## Setting the lattice parameter a of InBiS2 (P-6m2) by adjusting the pressure

The task is to find the pressure that brings the lattice parameter a of InBiS2 (P-6m2) to 3.577 Å within 0.010 Å. I use AM05 in VASP 6.6.1 for each run. Only the following settings can be computed: 0, 1.5, 3 and 6 GPa.

I start at 1.5 GPa, which gives 3.777 Å. So far the value is too high. From physics, pressure usually shortens the lattice parameters. I therefore continue with 3 GPa, and the result is 3.700 Å. A linear estimate from the last two runs puts the target at about 5.4 GPa. I use the nearest setting, 6 GPa, and obtain 3.571 Å. That is close enough to the target of 3.577 Å, and I stop.